Finding the pressure for a target mean nearest-neighbour distance in Cd4Te2SeS (Pm)

This search concerns Cd4Te2SeS (Pm) and its mean nearest-neighbour distance. The target is 2.6393 Å, with a tolerance of 0.0020 Å. The setting to vary is the pressure, and the runs use PBE in VASP. We can run calculations at the following settings only: 0, 0.5, 1 and 2 GPa.

We begin with a run at 0 GPa. This gives 2.6764 Å. The last value was too high. It is known that pressure usually brings the atoms closer together. We therefore try 0.5 GPa. With this setting the result is 2.6662 Å. By a linear estimate, the target lies at about 1.82 GPa. We take the nearest available setting, 2 GPa. The result is 2.6388 Å. This is within the tolerance of the target. The search stops here.